Finding a wanted longitudinal speed of sound among crystals of the CsCl type

My question here is which of 10 crystals of the CsCl type reaches a longitudinal speed of sound of 5.39 km/s, with a tolerance of 0.20 km/s. I answered it by calculating candidates one after another with PBE in SIESTA.

For each candidate I already have the volume per atom from previous calculations, which the following table lists.

| candidate | volume per atom (Å³) |
|---|---|
| HfCo | 15.817 |
| ScRu | 16.589 |
| AlNi | 12.154 |
| CaPd | 22.237 |
| TiCu | 14.562 |
| CsAu | 40.617 |
| LiPb | 23.109 |
| NbMo | 16.895 |
| AlPd | 14.522 |
| AlCo | 11.653 |

Earlier results for crystals of the CsCl type show that those with a larger volume per atom mostly have a lower longitudinal speed of sound. I use this to guide the choice of the next candidate. I began with LiPb, for which the longitudinal speed of sound comes out as 2.53 km/s. Since the value falls short of the target, the next candidate should have a smaller volume per atom. I chose AlNi (12.154 Å³) and obtained 6.78 km/s. The straight line through the previous two points meets the target at a volume per atom near 15.737 Å³. I chose HfCo, at 15.817 Å³, as the nearest remaining candidate and found 4.47 km/s. On a linear estimate, the target corresponds to a volume per atom of about 14.358 Å³. Among the candidates not yet tried, AlPd is closest with 14.522 Å³. Its result is 5.26 km/s. With 5.26 km/s, AlPd lies within the tolerance of the target, and the search ends after four runs.